This entry records a search among 12 crystals that contain tantalum for a band gap of 3.72 eV, within 0.20 eV. I run rSCAN in Quantum ESPRESSO for one candidate at a time. Before these calculations I relaxed the structures with r2SCAN. The candidates and their mean atomic masses, which are already known:

| candidate | mean atomic mass (u) |
|---|---|
| TiTaNbMo3 (Cmm2) | 101.6 |
| Cs2TaNbO6 (Pmm2) | 63.6 |
| TaNbV2O10 (Pm) | 38.3 |
| TaNbMo6 (P4/mmm) | 106.2 |
| Ba3CaTa2O9 (P6_3/mmc) | 63.9 |
| Y3TaO7 (Cmcm) | 50.9 |
| KNaTa2O6 (R3) | 52.0 |
| YTaO4 (Cmmm) | 55.6 |
| La2TaNbO8 (C2) | 56.6 |
| Zr3Ta3Mo2Si4 (Amm2) | 93.4 |
| TaNbVCN2 (Amm2) | 60.8 |
| KTaO3 (R-3) | 53.6 |

In earlier results for crystals that contain tantalum, the mean atomic mass and the band gap mostly move in opposite directions, with a higher mean atomic mass usually meaning a smaller band gap. This guides my choice.

For Cs2TaNbO6, the first candidate, I get 2.21 eV. The result is too low. Next is Y3TaO7, whose mean atomic mass is lower at 50.9 u, and it gives 3.65 eV. This crystal meets the target within the tolerance, and I stopped after two runs.